The task is to tune the biaxial strain in the (0001) plane for GaSe (P6_3/mmc) until its band gap is 0.65 eV, give or take 0.04 eV. Each run is a PBEsol calculation in FLEUR. The structures used here come from an earlier relaxation with PBE+D3(BJ). Runs are possible only at 0, +0.8, +1.6 and +2.4 %.

We start at 0 %. The result is 0.76 eV. The first run used the setting at one end of the range, and its value came out too high. Only settings on one side remain, so +0.8 % is next. It gives 0.58 eV. No setting meets the target. 0 % and +0.8 % are neighbours, and 0.65 eV lies between their results. Neither result is within the tolerance. The closest is +0.8 %, with 0.58 eV. A straight line between the two results reaches 0.65 eV at about +0.49 %.